Target: a strain normal to the plane of -2.7 % for YScIn2N4 (P3m1), within 0.3 %. The setting varied is biaxial strain in the (11-20) plane, and each run uses r2SCAN in VASP. Calculations are restricted to -3, -1.5, +1.5 and +3 %, with no values in between.

A first run at -1.5 % yields 1.7 %. So far the value is too high. It is known that a crystal that is stretched in a plane usually gets thinner across it. Accordingly, +1.5 % is tried next and gives -1.5 %. Drawing a straight line through the last two results gives about +2.6 %, so the next run is at +3 %, the nearest setting. It gives -2.8 %. This is within the tolerance, so the search ends.